# Setting the strain along [001] under uniaxial stress to obtain a given band gap for BaSrHfTiO6 (Pmmm)

We ask at which strain along [001] under uniaxial stress the band gap of BaSrHfTiO6 (Pmmm) reaches 2.378 eV within 0.004 eV, and answer this with PBEsol calculations in the unnamed plane-wave code. We compute this quantity only at -3, -2, -1 and 0 %.

Starting at 0 %, we obtain a value of 2.404 eV. The search starts at one end of the range, where the value turns out too high. The remaining settings all lie on one side, and the run with -1 % returns 2.381 eV. The result meets the tolerance, and no further runs are needed.